### Selecting from crystals that contain germanium by electronic permittivity

Among 14 crystals that contain germanium, one with an electronic permittivity of 7.53 (tolerance 0.20) is sought. Candidates are calculated one after the other with PBE in Quantum ESPRESSO 7.5. Previous calculations have established the band gap of each candidate. These values are collected here.

```
candidate,band gap (eV)
GeO2 (P6_322),3.111
LiGeBO4 (I-4),4.520
SiGe3O8 (Cmmm),1.913
GeO2 (P3_121),3.244
GeO2 (R32),3.158
ZrSi4GeN8 (I-4),2.288
GeC2N4 (Pn-3m),4.451
GeSiC2 (P6_3mc),1.842
TiPtGe (half-Heusler),0.868
GeC (zinc blende),1.659
Rb2GeF6 (P-3m1),5.779
Ge3N4 (Fd-3m),1.897
SiGe3O8 (C2/m),1.928
CsRbGeF6 (F-43m),5.977
```

For crystals that contain germanium, previous results indicate that the electronic permittivity is mostly lower where the band gap is larger. This trend is used to choose candidates.

For TiPtGe, the first crystal calculated, the result is 19.78. Since the value is too high, the next candidate is GeC2N4, with a larger band gap of 4.451 eV. Its result is 2.45. A straight line through the last two results places the target at a band gap of about 3.401 eV. The closest remaining candidate is GeO2 (P3_121) (3.244 eV), which gives 3.12. Since the value is too low, the next candidate is GeC, with a smaller band gap of 1.659 eV. Its result is 8.05. Following a straight line through the last two results, the target should lie near a band gap of 1.826 eV. The closest remaining candidate, GeSiC2 at 1.842 eV, gives 7.55. Since this is within the tolerance of the target, no further crystals need to be examined.